At which share of Se replaced by S does the Young's modulus of Ga2CuPSe2 (I-4m2) reach 86.60 GPa, within 0.40 GPa? Calculations with PET-OMAD-S in UPET answer this. No setting other than 0, 25, 50, 75 and 100 % can be run.

At 25 %, the starting value is 88.23 GPa.
That is too high, and one run does not show which way to go, so a second run follows at 75 %. It gives 93.42 GPa.
A straight line through the last two runs reaches the target near 9 %. The nearest available setting, 0 %, gives 86.82 GPa.
That is within tolerance, so no further run is needed. The search took three runs.